**Strain along [11-20] under uniaxial stress as a control parameter for the transverse strain of ScAl2InO6 (P-3m1)**

The target is a transverse strain of 0.294 % for ScAl2InO6 (P-3m1), with an accepted deviation of 0.060 %. The required strain along [11-20] under uniaxial stress is found from a series of PBEsol calculations in VASP. Only the settings -2, -1, +1 and +2 % are available for runs.

At +1 %, a value of -0.323 % is obtained in the first run.

The value obtained so far is too low. Since a crystal that is stretched in one direction usually shrinks across it, the next run is made with -2 %, which gives 0.640 %.

From a linear estimate based on the last two results, the target is expected near -0.9 %. The closest setting that can be used is -1 %, where 0.321 % is obtained.

With this result inside the tolerance, the search is complete after three runs.